## Finding the biaxial strain in the (001) plane at which AlCu2BS4 (I-4) has the wanted band gap

At which biaxial strain in the (001) plane does AlCu2BS4 (I-4) reach a band gap of 3.15 eV, within 0.01 eV? We settle this with HLE17 calculations done in VASP 6.6.1. We did not relax the structures with the same method. They had been relaxed with HSE06 before these calculations. The available settings are -0.8, 0, +0.8 and +1.6 %, and any answer must come from this list.

The search begins at 0 %, with a result of 3.11 eV. That is too low, and one run does not tell us which way to go, so we made a second run at +0.8 %. It gives 3.08 eV. A straight line through the last two runs reaches the target at about −1.07 %. The nearest setting available is −0.8 %, and it gives 3.15 eV. That meets the target of 3.15 eV within the tolerance, which ends the search after three runs.